I want to find the strain along [010] under uniaxial stress at which Ta2SN (Amm2) has a transverse strain of 0.69 %, within 0.07 %. For this I use PBEsol in VASP 6.6.1. My calculations are limited to the following settings: -2.4, -1.2, +1.2 and +2.4 %.

My first calculation is at +1.2 %. It gives −0.31 %. I have a value that is too low. Because a crystal that is stretched in one direction usually shrinks across it, the next setting to try is −1.2 %, and it yields 0.33 %. A straight line through the last two runs reaches the target at about −2.5 %. The nearest setting available is −2.4 %, which gives 0.71 %. This is near enough to 0.69 %, and the search is finished.